The aim is to establish the biaxial strain in the (0001) plane for which the minimum optical phonon frequency of BaGeF6 (R-3m) lies within 1.0 cm⁻¹ of 37.1 cm⁻¹. To this end, runs at several settings were made with MACE-MPA-0 in MACE. The available settings are restricted to 0, +0.8, +1.6 and +2.4 %, and no intermediate values can be computed.

A first calculation at 0 % yields 27.4 cm⁻¹.

The first run used a setting at one end of the available range, and its result was too low. Only settings on one side therefore remain, and the next run uses +1.6 %, which gives 42.6 cm⁻¹.

According to a straight line through the last two points, the target lies at about +1.02 %. Of the available settings, +0.8 % is nearest. It yields 36.4 cm⁻¹.

This value lies within the tolerance, so no further runs are needed.